Which of 9 crystals of space group I-4 that contain nitrogen has a band gap of 1.592 eV, to within 0.100 eV? To answer this, the band gap is calculated with r2SCAN in GPAW for one candidate at a time.

The mean atomic mass of each candidate, already known, is listed in the following table.

\begin{tabular}{lr}
\hline
candidate & mean atomic mass (u) \\
\hline
Si2GeSnN4 & 37.9 \\
ZrSi4GeN8 & 27.7 \\
YAlIn2N4 & 50.2 \\
Ga4InN5 & 46.4 \\
Al4As2PN & 37.8 \\
Si5GeN8 & 23.2 \\
In4As2PN & 81.8 \\
HfSn5N8 & 63.1 \\
HfGe5N8 & 46.7 \\
\hline
\end{tabular}

Earlier results for crystals of space group I-4 that contain nitrogen show that those with a higher mean atomic mass mostly have a smaller band gap, and this guides the choice of candidates. The first calculation, for Si5GeN8, gives a band gap of 4.287 eV. The result lies above the target. A candidate with a higher mean atomic mass is therefore selected, namely HfSn5N8, at 63.1 u, and its calculation yields 0.784 eV. A linear estimate from the last two results suggests a mean atomic mass of roughly 53.9 u. Among the candidates left, YAlIn2N4 (50.2 u) is nearest, and its calculation yields 1.537 eV. This identifies the crystal sought, and the search concludes after three runs.